We look for the number of layers that gives SnO (Pmn2_1) an electron affinity of 2.9 eV, to within 0.1 eV. Each run is a PBE+D3(BJ) calculation in GPAW 26.7.0. We may pick from 1, 2, 3 and 4 layers. No other setting can be run.

The first run, at 2 layers, gives 3.1 eV. That is too high. One run does not show which way to go. So a second run follows at 4 layers. It gives 3.4 eV. The change went the wrong way. So the next run is at 1 layer. The result is 2.8 eV. That is close enough to 2.9 eV. The search stops after three runs.